## Finding a target density among crystals that contain molybdenum

The goal is a crystal with a density of 6.9 g/cm³. A deviation of up to 0.2 g/cm³ is accepted. There are 9 crystals that contain molybdenum to choose from. We calculate them one by one with PBE+D3(BJ) in GPAW. The known mean atomic mass of the candidates is as follows.

```
candidate          mean atomic mass (u)
HfWMo2Te8 (Pm)                      131
W3MoTe2Se6 (P3m1)                   115
TaW2MoS8 (P-6m2)                     75
Mo2SeS3 (P2_1/m)                     61
MoSnS4 (P-6m2)                       57
Hf2MoSnS8 (P3m1)                     69
MoSnS4 (Cm)                          57
TaMoS4 (Pm)                          68
ReWMo2S8 (P-6m2)                     68
```

Earlier results for crystals that contain molybdenum show that those with a higher mean atomic mass mostly have a higher density. This guides the choice of candidate.

First comes HfWMo2Te8. Its result is 8.8 g/cm³. Too high. The next candidate should have a lower mean atomic mass. W3MoTe2Se6, at 115 u, gives 9.2 g/cm³. This result goes the wrong way. By the rule of thumb, W3MoTe2Se6 should have come closer. Clearly the mean atomic mass is not the only factor. The search continues. Since the result is too high, TaW2MoS8 comes next. Its mean atomic mass of 75 u is lower. The calculation gives 7.0 g/cm³. This meets the target of 6.9 g/cm³, so the search ends here.